This section determines the biaxial strain in the (0001) plane at which the volume per atom of TaNbN2 (P-6m2) reaches 10.43 Å³, within 0.03 Å³, using PBEsol calculations in GPAW 26.7.0. Runs can be carried out at -3.6, -2.4, -1.2 and 0 %, and at no other setting.

The first run, at 0 %, gives 10.63 Å³. It is known that stretching a crystal usually gives it more volume. As the result so far is too high, the search moves to −1.2 %, where the value is 10.42 Å³. The result therefore matches the target of 10.43 Å³ within the tolerance, and no further runs are needed. The runs, interpolated, indicate that 10.43 Å³ is met exactly at about −1.14 %.